The question here is at which biaxial strain in the (0001) plane the volume per atom of PtSiSnC (P3m1) reaches 16.76 Å³, within 0.03 Å³. Calculations with optB88-vdW in SIESTA 5.4.2 answer it. Since the calculations can only be done at -0.75, 0, +0.75 and +1.5 %, the question really comes down to which of these settings gets closest.

The first run, at 0 %, gives 16.91 Å³.

The current result is too high, and stretching a crystal usually gives it more volume. Putting those two together, the next setting to try was -0.75 %. It gave 16.74 Å³.

This result is within the tolerance, which ends the search.

By interpolation between the runs, the setting for exactly 16.76 Å³ is about -0.662 %.